Our task is to find the strain along [001] under uniaxial stress at which Si3GeO8 (Pmmm) has a band gap of 3.87 eV, within 0.01 eV. Calculations with PBEsol, run in GPAW 26.7.0, will answer it. The choice is restricted to -1.5, -1, -0.5 and 0 %, since these are the only settings at which a run can be made.

The first run, at 0 %, gives 3.73 eV. An extreme setting was used first, and it produced a value below what we want. The search can only go one way from there. The next run, with -0.5 %, gives 3.77 eV. Drawing a straight line through the last two results, we expect the target at roughly -1.75 %. We run at -1.5 %, the closest available setting, and obtain 3.87 eV. The run at -1.5 %, with 3.87 eV, meets the target, and we stop after three runs.